# Search over biaxial strain in its plane for a chosen band gap of BiTeI (single layer)

For BiTeI (single layer), the biaxial strain in its plane is sought at which the band gap comes to 1.71 eV (within 0.01 eV). Calculations with LDA in SIESTA were used for this. Runs can only be performed at the following settings: -0.75, 0, +0.75 and +1.5 %.

Starting at 0 %, the result is 1.64 eV. Too low a value is obtained. To find the direction, a further run was made at -0.75 %, with a result of 1.71 eV. With this, the tolerance is satisfied and the search was stopped.